Adjusting strain along [110] under uniaxial stress to obtain a given uniaxial stress for SrCaZrTiO6 (P4/n)

The question is at which strain along [110] under uniaxial stress the uniaxial stress of SrCaZrTiO6 (P4/n) reaches 2.39 GPa, within 0.50 GPa. I answer it with rigid-ion Morse calculations in LAMMPS. The protocol allows runs at -2.4, -1.2, +1.2 and +2.4 % and at no other settings.

I start at −1.2 %. The result is −2.85 GPa.

The last run left the value too low. Given that more stretching needs more tensile stress, the next setting should be +1.2 %. With it I get 2.51 GPa. With this the target is met, and I close the search after two runs.